The question here is which of 11 crystals that contain iodine has a band gap of 2.202 eV, within 0.090 eV. The band gap is calculated one candidate at a time with PBE+D3(BJ) in GPAW.

The volume per atom of each candidate is already known from earlier calculations and is listed in the table below.

\begin{tabular}{lrr}
\hline
candidate & structure & volume per atom (Å³) \\
\hline
VInP2I2 & P-6m2 & 25.201 \\
CdI2 & P3m1 & 35.386 \\
ScCuI2F2 & P4mm & 21.374 \\
Bi2I3Br3 & Cm & 39.385 \\
WPI & P-6m2 & 19.689 \\
Ti2I3Cl3 & Pm & 29.383 \\
NbBi2SbI2 & P-6m2 & 28.418 \\
LiInI2Br2 & P2/m & 30.776 \\
CuI & rock salt & 22.463 \\
Zn4P2IBr & P3m1 & 24.276 \\
InCuI3Br & Cm & 31.660 \\
\hline
\end{tabular}

Among crystals that contain iodine, a larger volume per atom has mostly been found together with a larger band gap in earlier results, so this helped decide which candidate to try next.

The first candidate is Ti2I3Cl3, and its band gap comes out as 0.000 eV.

The value is too low. The next choice is therefore Bi2I3Br3, which has a larger volume per atom of 39.385 Å³, and its result is 2.282 eV.

The result is within the tolerance, which means this crystal is the answer, found after two runs.